I wanted to find the biaxial strain in the (0001) plane at which the maximum zone-centre phonon frequency without LO shift of Li2HCl (R-3m) reaches 741.4 cm⁻¹, within 1.0 cm⁻¹, using WC calculations in SIESTA 5.4.2. The available settings are limited to 0, +1, +2 and +3 %, and I have no runs at any other value.

I began with a run at +2 %, which gave 734.0 cm⁻¹. The value is below the target. To find the direction, I tried 0 %, which gave 750.4 cm⁻¹.

The linear estimate from the two latest runs is +1.1 %. Taking the nearest setting, +1 %, I obtained 742.1 cm⁻¹. The result lies within the tolerance of the target, so no further runs are needed.

For reference, I collect every run from this section below, in the order they were carried out.

```
strain (%)  max. phonon at Γ, no LO shift (cm⁻¹)
2                                          734.0
0                                          750.4
1                                          742.1
```